The aim is to find, among 9 crystals that contain beryllium, one with a band gap of 8.07 eV, within 0.20 eV. Candidates are calculated one after the other with r2SCAN+rVV10 in the unnamed plane-wave code.

The table lists the volume per atom of every candidate, taken from earlier calculations.

```
candidate         volume per atom (Å³)
Be4CdSe2S3 (R3m)                17.333
BeNi (CsCl type)                 8.615
BeO (P4_2/mnm)                   7.079
Be3CdO4 (I-42m)                  8.666
CaBe3O4 (I-42m)                  8.604
ZnBe3Te3S (R3m)                 21.558
Be3HgO4 (I-42m)                  8.912
BeCdTeSe (P3m1)                 25.229
Mg3BeC8 (Immm)                  11.844
```

Earlier results for crystals that contain beryllium show that those with a larger volume per atom mostly have a smaller band gap. This guides the choice of candidates.

Run 1: Be4CdSe2S3, with a band gap of 2.54 eV.

The result falls short of the target. Next comes BeO, whose volume per atom is smaller at 7.079 Å³. Result: 8.06 eV.

With 8.06 eV, BeO meets the target. The search ends after two runs.